## Searching crystals of space group Cmc2_1 that contain nitrogen for a target band gap

We sought to identify which of 13 crystals of space group Cmc2_1 that contain nitrogen has a band gap of 3.57 eV, to within 0.10 eV, by calculating the band gap of one candidate at a time with PBEsol in GPAW 26.7.0. The mean atomic mass of every candidate is known in advance and is given in the following table.

| candidate | mean atomic mass (u) |
|---|---|
| ScAl2N3 | 23.49 |
| Hf2GeN2O3 | 63.20 |
| ScIn2N3 | 52.77 |
| Ti2SeN2 | 40.54 |
| Ti2N2O | 27.95 |
| Ti2SN2 | 31.16 |
| YAl2N3 | 30.82 |
| AlIn2N3 | 49.77 |
| Al2InN3 | 35.13 |
| CsLaCdN2 | 82.45 |
| AlB2N3 | 15.10 |
| Al3PN2 | 23.32 |
| AuSi2N3 | 49.19 |

For crystals of space group Cmc2_1 that contain nitrogen, previous calculations indicate that those with a higher mean atomic mass mostly have a smaller band gap, and the next candidate was chosen on this basis. We began with YAl2N3, for which the band gap was calculated to be 2.21 eV. The result lies below the target. The next candidate, AlB2N3, has a lower mean atomic mass (15.10 u) and gave 4.76 eV. A linear estimate based on the two latest results puts the target near a mean atomic mass of 22.44 u. The nearest remaining candidate is Al3PN2, with 23.32 u, which yielded 2.42 eV. On the basis of the results obtained so far and the rule that guided the search, the sought crystal should have a mean atomic mass between 15.10 u and 23.32 u. None of the untried candidates falls within this range. The closest value found was that of Al3PN2, at 2.42 eV.